We want to know at which share of Ga replaced by In the band gap of Ga6As5P (Cm) comes to 0.47 eV, allowing 0.05 eV either way. r2SCAN calculations in VASP 6.6.1 will tell us. The settings you can choose from are 0, 16.7, 50, 83.3 and 100 %, and nothing in between can be run.

We start at 16.7 % and get 0.80 eV. The value lies above the target, and one run alone does not show the direction. So we also calculate at 0 % and get 1.15 eV. The last step went the wrong way, so the next run is on the other side, at 83.3 %. It gives 0.29 eV. Fitting a straight line through the last two runs gives about 66 % for the target. The next run is therefore at 50 %, the nearest available setting, and gives 0.46 eV. That meets the target of 0.47 eV within the tolerance, and the search ends.